This search covers 9 crystals of space group P3m1 that contain arsenic. The goal is a lattice parameter a of 4.004 Å, within 0.009 Å. Each candidate is calculated in turn with r2SCAN+SOC in the unnamed code. The mean atomic masses of all candidates are known in advance. They are shown below.

| candidate | mean atomic mass (u) |
|---|---|
| Ga3SbAsP | 73 |
| B3SbAsP | 43 |
| In3SbAsP | 95 |
| Al3SbAsP | 51 |
| GaAlAs2 | 62 |
| Al2InAs2P | 58 |
| Al2InBiAs2 | 88 |
| AlIn3As3N | 76 |
| Al2InSbAs2 | 73 |

Candidates are chosen with one trend in mind. In earlier results for crystals of space group P3m1 that contain arsenic, those with a higher mean atomic mass mostly show a larger lattice parameter a.

The first candidate is In3SbAsP. Its lattice parameter a comes out as 4.373 Å.

This lies above the target. Next is Ga3SbAsP, whose mean atomic mass is lower, at 73 u. Its result is 4.068 Å.

This is too high. So a crystal with a lower mean atomic mass is next: GaAlAs2, with 62 u. It gives 4.000 Å.

The search is complete after three runs. This crystal meets the target.